At which thickness of a film with (001) faces does the minimum direct gap of MgTa2O6 (P4_2/mnm) reach 2.705 eV, within 0.020 eV? This is answered here by calculations with PBEsol in Quantum ESPRESSO. Calculations are available only at the following settings: 4.6, 9.2, 13.8 and 18.4 Å.

At 9.2 Å, the starting point, the result is 2.644 eV. The value is below the target. One run alone does not show the direction, so we try 13.8 Å next and obtain 2.698 eV. Since this lies within the tolerance, the search is finished.